## Crystals that contain silicon with a given transverse speed of sound

Target: a transverse speed of sound of 2.853 km/s (within 0.060 km/s) among 8 crystals that contain silicon. Candidates are calculated one at a time with PET-OMAD-S using UPET 0.3.1. The following values of mean nearest-neighbour distance come from earlier calculations on the candidates.

| candidate | structure | mean nearest-neighbour distance (Å) |
|---|---|---|
| TaNbSi2C4 | P3m1 | 1.9538 |
| Si5Ge7Sn2 | Imm2 | 2.4249 |
| TaSi | Cmmm | 2.5780 |
| Ti2WSi5Ge | C2 | 2.5242 |
| SiC7 | P3m1 | 1.5749 |
| CaAlSiH | P3m1 | 2.0887 |
| SiGe | rock salt | 2.5848 |
| ZrTiV2Si4 | Pm | 2.4592 |

Earlier results for crystals that contain silicon show that those with a larger mean nearest-neighbour distance mostly have a lower transverse speed of sound. This trend guides the choice of candidates, and it applies only to crystals that contain silicon. Starting with Ti2WSi5Ge, the calculated transverse speed of sound is 4.167 km/s. This is too high, so a crystal with a larger mean nearest-neighbour distance is next: SiGe, with 2.5848 Å. It gives 2.838 km/s. Target reached: SiGe gives 2.838 km/s, after two runs in total.